**Looking through crystals of space group Pmm2 for a given formation energy**

We're looking among 10 crystals of space group Pmm2 for one with a formation energy of -1.310 eV/atom, give or take 0.100 eV/atom. Each candidate is calculated with LDA in SIESTA 5.4.2, one after the other.

The table below lists the mean nearest-neighbour distance for every candidate, taken from earlier calculations.

```
candidate     mean nearest-neighbour distance (Å)
Na2Zn2TeC                                    2.34
V2WMoS8                                      2.34
ReMo3Se8                                     2.51
Ta3Nb3C2N4                                   2.19
ZrTi2NiSi4                                   2.47
BaHf2SnO6                                    2.15
Cs3Rb3Au2Ge8                                 2.88
InPd5                                        2.68
BaZr2SnO6                                    2.15
WMo3Se8                                      2.52
```

The choice is guided by earlier results for crystals of space group Pmm2, in which a larger mean nearest-neighbour distance mostly came with a higher formation energy.

First we calculate ReMo3Se8. The result is -0.579 eV/atom.

The result is above the target, so we pick a crystal with a smaller mean nearest-neighbour distance, namely Na2Zn2TeC at 2.34 Å, and get 0.122 eV/atom.

Against what the rule of thumb suggests, Na2Zn2TeC takes us further from the target, which shows the mean nearest-neighbour distance isn't the whole story. We're over the target, so the next candidate should have a smaller mean nearest-neighbour distance. BaHf2SnO6 has 2.15 Å, and it comes out at -3.406 eV/atom.

The linear estimate says a mean nearest-neighbour distance of about 2.26 Å. The best match left is Ta3Nb3C2N4, with 2.19 Å, and it comes out at -1.333 eV/atom.

Since the result is within the tolerance of the target value, this is the crystal we wanted.